# Finding a target transverse speed of sound within crystals of space group R-3

The task is to find, among 15 crystals of space group R-3, a crystal whose transverse speed of sound is 4.3 km/s, within 0.1 km/s. Each candidate is calculated in turn with PBE as implemented in the unnamed plane-wave code.

The mean atomic mass of each candidate is already known and is listed below.

| candidate | mean atomic mass (u) |
|---|---|
| LiNbO3 | 29.57 |
| Lu2O3 | 79.59 |
| GaInO3 | 46.51 |
| HfCoO3 | 57.08 |
| La2FeBiO6 | 63.86 |
| MnCoO3 | 32.37 |
| Al2O3 | 20.39 |
| MgCoO3 | 26.25 |
| Li2NbVO6 | 25.37 |
| MgSiO3 | 20.08 |
| TiNiO3 | 30.91 |
| NaNbO3 | 32.78 |
| GaInS3 | 56.14 |
| Li2NbBiO6 | 41.18 |
| Li2TaAsO6 | 36.57 |

Earlier results for crystals of space group R-3 show that those with a higher mean atomic mass mostly have a lower transverse speed of sound. This tendency guides the choice among the candidates.

Starting with MnCoO3, we obtain a transverse speed of sound of 3.1 km/s.

The value falls short of the target, so we turn to a lower mean atomic mass and calculate MgSiO3 (20.08 u), which yields 5.6 km/s.

A linear estimate from the last two results places the target near a mean atomic mass of 26.47 u. The closest remaining candidate is MgCoO3 (26.25 u), which yields 4.3 km/s.

This crystal matches the target of 4.3 km/s within the tolerance and is the one that was looked for.